For MgTi2ZnO6 (R3), we are looking for the biaxial strain in the (0001) plane that gives a density of 4.439 g/cm³ within 0.004 g/cm³. Each run is a PBE calculation in GPAW. The available settings are -0.5, 0, +0.5 and +1 %, and nothing in between can be run.

We started at 0 % and got 4.411 g/cm³.

Our current value is too low, and stretching a crystal usually lowers its density. That tells us which side to search, so the next setting was −0.5 %, giving 4.439 g/cm³.

This is close enough to the target of 4.439 g/cm³, and we stop after two runs.